A worked example: the volume per atom of Ga2In6Te3Se5 (Pm) as a function of the share of In replaced by Al

Using MACE-MPA-0+D3(BJ) in MACE 0.3.16, we will search for the share of In replaced by Al at which the volume per atom of Ga2In6Te3Se5 (Pm) comes to 27.67 Å³, allowing a deviation of 0.10 Å³. Keep in mind that runs can only be done at the following settings: 0, 16.7, 66.7, 83.3 and 100 %.

Starting at 0 %, the result is 30.49 Å³. The first run already used a setting at the end of the range, and its value came out too high. That leaves only the settings on one side of it, so the next run uses 16.7 %. It gives 30.00 Å³. Using a straight line through the two latest results, the estimate is about 96 %. The closest setting we can use is 100 %, and it yields 26.58 Å³. From the last two runs, a linear estimate puts the target at roughly 73 %. We take 66.7 %, the nearest available setting, and obtain 27.97 Å³. The runs at 66.7 % and 100 % enclose the target, so we try 83.3 % between them. The result is 27.42 Å³. Here no available setting hits the target. Between 66.7 % and 83.3 %, two neighbours, the results fall on either side of 27.67 Å³, and both miss the tolerance. The nearest result comes from 83.3 %: 27.42 Å³. A straight-line estimate puts the target at about 76 %.